Calculations with the unnamed code at the PBEsol level are applied to 16 crystals that contain potassium, one at a time, to find a crystal whose bulk modulus is 81 GPa within 8 GPa.

As a starting point, the mean nearest-neighbour distance of every candidate is available from earlier calculations, and these values are given in the following table.

| candidate | mean nearest-neighbour distance (Å) |
|---|---|
| KNaTa2O6 (P4/mmm) | 2.141 |
| KCoF3 (cubic perovskite) | 2.183 |
| KLiMnCl6 (P312) | 2.380 |
| K4Se5S (Cm) | 2.690 |
| KTlAs2F12 (P-1) | 1.903 |
| KNaNb2O6 (R3m) | 2.046 |
| KLiTa2O6 (Fm-3m) | 2.143 |
| KCrS2 (R-3m) | 2.580 |
| Cs3KF4 (Pm-3m) | 2.921 |
| CsRbK2Nb4O12 (I4/mmm) | 2.176 |
| KAg2I3 (Cmcm) | 2.950 |
| K2Li3TlI3Br3 (Cm) | 2.979 |
| K4PBr (R-3m) | 3.200 |
| KLi2AsO4 (I-42m) | 1.908 |
| K3W4O12 (Im-3m) | 2.068 |
| KNaAl2Te4 (I422) | 2.841 |

The choice of candidates was guided by earlier results for crystals that contain potassium, in which a larger mean nearest-neighbour distance is mostly accompanied by a lower bulk modulus.

The search starts with KNaTa2O6, for which the calculation gives 205 GPa. The value lies above the target, which points to a candidate whose mean nearest-neighbour distance is larger. For KNaAl2Te4, with 2.841 Å, the result is 23 GPa. Joining the last two results by a straight line suggests a mean nearest-neighbour distance near 2.618 Å. The nearest remaining candidate is KCrS2, with 2.580 Å, for which the result is 62 GPa. On a linear estimate from the two latest results, the target corresponds to a mean nearest-neighbour distance of roughly 2.453 Å, so KLiMnCl6 (2.380 Å), the closest of those left, is calculated next and yields 16 GPa. The result for KLiMnCl6 has moved away from the target, contrary to the rule of thumb, so the mean nearest-neighbour distance is evidently not all that matters. Since the target is undershot, the next candidate is KLiTa2O6, whose mean nearest-neighbour distance is smaller at 2.143 Å, and it returns 206 GPa. A straight line through the last two points indicates a mean nearest-neighbour distance of about 2.299 Å, and KCoF3, whose mean nearest-neighbour distance of 2.183 Å is the nearest among the rest, returns 83 GPa. This value matches the target of 81 GPa within the tolerance, so this crystal is the one sought.